The biaxial strain in the (100) plane required for KLaSi4 (Pmmm) to have a mean nearest-neighbour distance of 2.686 Å, within a tolerance of 0.001 Å, is found through a series of PBE calculations in GPAW 26.7.0. Calculations are available only at the settings 0, +1, +2 and +3 %.

The first run, at 0 %, gives 2.670 Å. It is known that stretching a crystal usually moves its atoms apart. As the result so far is too low, the search moves to +1 %, where the value is 2.677 Å.

The last two runs, joined by a straight line, point to roughly +2.3 %. At +2 %, the closest setting that can be used, the result is 2.682 Å. By a linear estimate through the last two points, the target lies at about +2.8 %. The next run therefore uses +3 % and gives 2.686 Å. The result therefore matches the target of 2.686 Å within the tolerance, and no further runs are needed.